Calculations with evGW0@PBEsol in VASP 6.6.1 are used to answer one question: at which share of Ba replaced by Sr does BaO (NiAs type) reach a band gap of 4.57 eV, within 0.02 eV? Before these calculations, each structure had been relaxed with r2SCAN. Only a fixed set of settings can be run: 0, 33.3, 66.7, 83.3 and 100 %.

We start at 66.7 %. The result is 4.34 eV.

That is too low. One run does not show which way to go, so a second run follows at 0 %. It gives 3.82 eV.

From the last two points, a straight line predicts the target at roughly 96 %. At 100 %, the nearest available setting, we get 4.64 eV.

One side of the target is covered by 66.7 %, the other by 100 %. The next run, at 83.3 %, sits between them and gives 4.58 eV.

That value is near enough to the target, so we stop after four runs.

If we interpolate between the runs, 4.57 eV is reached exactly at roughly 82.6 %.